Aim: among 12 crystals that contain silver, find one with a shear modulus of 15.9 GPa, within 1.0 GPa. Candidates are calculated one by one with PET-OMAD-S in UPET. Known volume per atom per candidate, taken from previous calculations:

```
candidate     structure  volume per atom (Å³)
LiMg2Ag3          P-3m1                 16.94
Hf2AgN3            R-3m                 13.34
Mg3CuAg4           C222                 16.60
LiLu4CuAg2S8         Cm                 20.44
Ag2Te            P2_1/c                 21.89
Mg5Zn5AgAu           Pm                 17.57
MgAgN              Pnma                 12.98
Mg2Ag2BiSb        P-4m2                 23.44
Sc2GaAg          P4/mmm                 18.84
GaAgSnS4            I-4                 23.26
Nb3Ag             Fm-3m                 17.27
Li2InAg           F-43m                 17.05
```

Earlier results for crystals that contain silver show that a larger volume per atom mostly goes with a lower shear modulus. This guides the choice of the next candidate.

The first candidate, Nb3Ag, gives 35.4 GPa. The result is too high. The next candidate is Ag2Te, with a larger volume per atom of 21.89 Å³. It gives 16.1 GPa. The target was 15.9 GPa, and this crystal meets it. Search stopped after two runs.